Adjusting biaxial strain in the (010) plane to reach a target minimum direct gap in AlGaIn2N4 (Pm)

This section reports on a search for the biaxial strain in the (010) plane at which AlGaIn2N4 (Pm) attains a minimum direct gap of 0.54 eV, with a tolerance of 0.02 eV. All runs use PBE in the unnamed plane-wave code. The available settings are limited to 0, +1, +2 and +3 %, and calculations at intermediate values are not possible.

The initial run was made at +1 % and produced 0.68 eV. As the value is too high and the direction of the dependence is not yet known, a second run followed at 0 %, with the result 0.81 eV.

A straight line through the last two runs reaches the target at about +2.1 %. The nearest available setting is +2 %, which gave 0.54 eV. This lies within the tolerance of the target, and the search is concluded after three runs.